The shear strain between [0001] and [1-100] required for the exciton binding energy of LiNbO3 (R3c) to reach 0.61 eV, within a tolerance of 0.01 eV, is located by a series of HSE06+BSE runs in VASP. Prior to these calculations, all structures were relaxed with r2SCAN. Runs could be performed at 0, +1.2, +2.4 and +3.6 % only.

The search is started at 0 %, where 0.70 eV is obtained. The value from the first run at an extreme setting was found to be too high, which left settings on one side only. +2.4 % was taken next and gave 0.61 eV. With this value, the target of 0.61 eV is reached within the tolerance after two runs, and the search was stopped.